Runs with PET-OMAD-S in UPET 0.3.1 are used to pin down the share of Ge replaced by Sn at which the Debye temperature of Mg2Ge (antifluorite) equals 289.35 K, to within 5.00 K. Runs can only be done at 0, 25, 50, 75 and 100 %. Nothing in between is available.

Starting at 0 %, the result is 397.62 K. Value too high on the first run, at the limit of the range. With only one side left to try, 50 % is the obvious next step. It returns 332.16 K.

By a linear estimate the target sits at about 83 %, so the next run is at the nearest available setting, 75 %. Result: 303.49 K. That step helped but fell short, and the next run goes on to 100 %. Result: 277.15 K. Search ends without a match. The target of 289.35 K falls between the results for 75 % and 100 %, adjacent settings, and both miss by more than the tolerance. Best available: 100 %, giving 277.15 K. Linear interpolation puts the target at roughly 88 %.

The runs above are tabulated here in the sequence they were done.

```json
[
  {"share replaced (%)": 0, "elastic Debye temperature (K)": 397.62},
  {"share replaced (%)": 50, "elastic Debye temperature (K)": 332.16},
  {"share replaced (%)": 75, "elastic Debye temperature (K)": 303.49},
  {"share replaced (%)": 100, "elastic Debye temperature (K)": 277.15}
]
```